## Locating a target ionisation energy among films that contain indium

An ionisation energy of 5.01 eV, within 0.04 eV, is sought among 11 films that contain indium, calculating the candidates one by one with PBEsol in VASP 6.6.1. For each candidate the band gap is known from earlier calculations and appears in the following table.

\begin{tabular}{lrrr}
\hline
candidate & crystal structure & film & band gap (eV) \\
\hline
In3SbAs2(11-20) & P3m1 & 8.8 Å & 0.8 \\
InAgSe2(11-20) & P3m1 & 8.6 Å & 0.8 \\
AlGa3In2N6(10-10) & P31m & 9.9 Å & 1.2 \\
AlInCdO4(11-20) & R3m & 5.0 Å & 1.0 \\
In3Sb2As(100) & I-4m2 & 9.1 Å & 0.6 \\
Ga2InCuO4(11-20) & P-6m2 & 4.5 Å & 0.4 \\
In20Sb2As3P15(11-20) & – & 10 Å, Sb at the surface & 0.9 \\
In2SbP(11-20) & R3m & 6.5 Å & 0.3 \\
Ga5In3Sb2N10(11-20) & – & 8 Å, Sb at the surface & 1.3 \\
ScInO3(100) & C2/m & 11.5 Å & 2.0 \\
AlIn2P3(100) & I-4m2 & 8.1 Å & 1.2 \\
\hline
\end{tabular}

The choice is guided by earlier results for films that contain indium, in which the ionisation energy is mostly higher where the band gap is larger.

The search starts with ScInO3(100), which gives 6.19 eV.

Since the result is too high, In20Sb2As3P15(11-20) is taken next, with its smaller band gap of 0.9 eV. It gives 5.02 eV.

This crystal matches the target, and the search ends here.